Our goal is a crystal with a band gap of 2.5 eV, allowing 0.2 eV either way. There are 11 crystals that contain germanium to choose from, and each calculation, done with HSE03 in VASP 6.6.1, covers one of them. Before these calculations, the crystal structures had been relaxed with PBE.

The candidates and their known mean atomic mass are as follows.

| candidate | structure | mean atomic mass (u) |
|---|---|---|
| Y2SiGeO7 | Cm | 35.50 |
| Si5Ge7 | P3m1 | 54.07 |
| GeSnO4 | Pnc2 | 42.56 |
| SiGe | zinc blende | 50.36 |
| GeSn2Te2Se | P-3m1 | 107.37 |
| HfGeO4 | Pnc2 | 52.52 |
| SrMoGeO6 | P312 | 39.13 |
| SiGe | P-3m1 | 50.36 |
| GeSnTe4 | Cmmm | 116.96 |
| Si2Ge3SnN8 | R-3m | 36.06 |
| TiGeO4 | Cmmm | 30.75 |

For crystals that contain germanium, earlier results show the mean atomic mass and the band gap mostly moving in opposite directions, so a higher mean atomic mass suggests a smaller band gap. That guides our choice. The first candidate is SrMoGeO6. Its band gap comes out as 2.9 eV. Since the result exceeds the target, the next candidate has a higher mean atomic mass. This is GeSnO4 (42.56 u), which gives 2.4 eV. That matches the target of 2.5 eV, so the search ends with this crystal.